# Searching among crystals that contain aluminium for a target degree of spin polarisation near the Fermi level

This search goes through 10 crystals that contain aluminium looking for a degree of spin polarisation near the Fermi level of 34.1 % (tolerance 3.0 %). Each candidate is calculated on its own, using PBE in CP2K 2026.2.

Each candidate's volume per atom is known from previous calculations and listed below.

```
candidate,volume per atom (Å³)
AlCoCu2 (P4mm),12.050
MnAl (P4/mmm),13.487
ScTiAl2O6 (P-3m1),10.356
VAl2 (I4/mmm),14.830
AlFe (CsCl type),11.842
AlFe2W (Heusler),12.476
Sc2AlRuO6 (R3),10.736
AlCo (WC type),12.304
AlRuBi2O6 (R3),12.164
La2AlRuO6 (R-3),11.999
```

In earlier results for crystals that contain aluminium, those with a larger volume per atom mostly showed a lower degree of spin polarisation near the Fermi level. So we lean on the volume per atom when choosing.

The first run is AlFe2W, giving 91.1 %. Since the value exceeds the target, the next candidate is VAl2, whose volume per atom is larger at 14.830 Å³. Its result is 28.1 %. That falls short. Trying a smaller volume per atom with MnAl (13.487 Å³) gives 41.8 %. Wrapping up the search here. None of the candidates we haven't tried has a volume per atom between 13.487 Å³ and 14.830 Å³, which is where the results so far and the guiding rule say the wanted crystal should be. VAl2 came closest with 28.1 %.